# Matching a wanted band gap within crystals that contain scandium

Which of 8 crystals that contain scandium has a band gap of 0.73 eV, within 0.10 eV? Candidates are calculated one at a time, using revTPSS in VASP. Before these calculations, each structure was relaxed with PBE. The mean atomic mass of all candidates is already at hand:

```
candidate	mean atomic mass (u)
Sc3TaO7 (C222_1)	39
LaScO3 (P3m1)	46
ScGaN2 (Pmmn)	36
ScAlGaInO6 (R3)	35
LaScO3 (cubic perovskite)	46
NaSc3HgSbAs3 (R3m)	78
NaSc3HgAs4 (P-43m)	73
ScIn2BN4 (Pm)	43
```

The choice is guided by earlier results for crystals that contain scandium. There, a higher mean atomic mass usually means a smaller band gap. LaScO3 (cubic perovskite) is calculated first. It gives 2.79 eV. The result is too high. Next is NaSc3HgAs4, with a higher mean atomic mass (73 u). It gives 0.69 eV. This crystal fits the requirement. No further candidates are needed.